**Crystals that contain aluminium: screening by minimum direct gap**

Among 10 crystals that contain aluminium, one with a minimum direct gap of 2.256 eV within 0.050 eV is sought. mBEEF calculations in VASP treat one candidate at a time.

For each candidate, the formation energy is known from earlier calculations:

```
candidate  structure  formation energy (eV/atom)
Al2GaSbP2       Imm2                      −0.477
AlCuS2      P6_3/mmc                      −0.821
Al2CdTe4       P-42m                      −0.568
ZnAlSbS          R3m                      −0.523
AlSe            Pnnm                      −0.764
AlAgS2      P6_3/mmc                      −0.849
ZnAl2Te4       P-42m                      −0.559
GaAlP2         P-4m2                      −0.614
Al2GaP2N        Imm2                      −0.610
AlAuS2      P6_3/mmc                      −0.835
```

Among crystals that contain aluminium, a higher formation energy has mostly gone with a smaller minimum direct gap in earlier results. The choice of the next candidate relies on this, within crystals that contain aluminium only.

The search begins with Al2GaSbP2, whose minimum direct gap comes out at 1.241 eV. This is too low, so a crystal with a lower formation energy is next: AlSe, with −0.764 eV/atom. It gives 2.088 eV. Drawing a straight line through the last two results gives a formation energy near −0.821 eV/atom. AlCuS2, with −0.821 eV/atom, is the closest left and gives 2.269 eV. This matches the target of 2.256 eV within the tolerance, so the crystal is the one looked for.